### Candidates among films with (100) faces for a chosen electron affinity

Which of 16 films with (100) faces has an electron affinity of 4.06 eV, to within 0.10 eV? Each candidate is calculated in turn with r2SCAN in VASP. The crystal structures were relaxed beforehand with PBE. Previously calculated values of the band gap are as follows for each candidate.

```json
[
  {"candidate": "ZrO2(100)", "crystal structure": "P4_2/mnm", "film": "4.9 Å", "band gap (eV)": 4.73},
  {"candidate": "CaMnO3(100)", "crystal structure": "Pnma", "film": "8.0 Å", "band gap (eV)": 0.44},
  {"candidate": "LaVO4(100)", "crystal structure": "I4_1/amd", "film": "3.8 Å", "band gap (eV)": 3.78},
  {"candidate": "KClO3(100)", "crystal structure": "Pnma", "film": "6.9 Å", "band gap (eV)": 6.19},
  {"candidate": "AgInTe2(100)", "crystal structure": "P-42_1m", "film": "14.7 Å", "band gap (eV)": 1.12},
  {"candidate": "Al2O3(100)", "crystal structure": "C2/m", "film": "5.8 Å", "band gap (eV)": 4.90},
  {"candidate": "TaNbO5(100)", "crystal structure": "Pmn2_1", "film": "9.6 Å", "band gap (eV)": 2.48},
  {"candidate": "BaFe2P2O8(100)", "crystal structure": "P-1", "film": "12.1 Å", "band gap (eV)": 0.35},
  {"candidate": "ZrHfTi2O8(100)", "crystal structure": "I-4m2", "film": "3.4 Å", "band gap (eV)": 3.70},
  {"candidate": "Mg5CdO6(100)", "crystal structure": "C2/m", "film": "9.2 Å", "band gap (eV)": 1.49},
  {"candidate": "Al3Sb2P(100)", "crystal structure": "I-4m2", "film": "10.6 Å", "band gap (eV)": 0.65},
  {"candidate": "Ga3As2N(100)", "crystal structure": "Imm2", "film": "5.7 Å", "band gap (eV)": 1.01},
  {"candidate": "SnSiO4(100)", "crystal structure": "P-42_1m", "film": "9.1 Å", "band gap (eV)": 2.39},
  {"candidate": "Al2InP3(100)", "crystal structure": "Cmc2_1", "film": "17.9 Å", "band gap (eV)": 2.02},
  {"candidate": "Bi2Se3(100)", "crystal structure": "Pnma", "film": "11.7 Å", "band gap (eV)": 1.28},
  {"candidate": "BaZnPF(100)", "crystal structure": "P4/nmm", "film": "8.3 Å", "band gap (eV)": 1.51}
]
```

In earlier results for films with (100) faces, those with a larger band gap have mostly had a smaller electron affinity. This trend, which holds for films with (100) faces, is used to guide the choice.

The first candidate is ZrO2(100), with an electron affinity of 3.19 eV. The value is below the target. The next candidate has a smaller band gap: LaVO4(100), at 3.78 eV, which gives 3.33 eV. Since this lies below the target, the next candidate is TaNbO5(100), with a smaller band gap of 2.48 eV. It gives 4.04 eV. With this result the crystal sought has been found, and the search ends.